Finding the strain along [010] under uniaxial stress that gives ZrSn3S8 (C2/m) a chosen mean nearest-neighbour distance

We want the mean nearest-neighbour distance of ZrSn3S8 (C2/m) to come to 2.5652 Å, within 0.0005 Å, and ask which strain along [010] under uniaxial stress achieves this. The answer comes from PBE+D3(BJ) calculations in VASP 6.6.1. Only the settings -0.5, 0, +0.5 and +1 % are open to calculation, and no values in between can be tried.

Starting at 0 %, we find 2.5689 Å.

So far the value is too high. Physics gives a clear hint here: stretching a crystal usually moves its atoms apart. Following that hint, we move to −0.5 % and obtain 2.5650 Å.

This result lies within the tolerance, which completes the search.

For exactly 2.5652 Å, interpolation between the runs suggests a setting of about −0.474 %.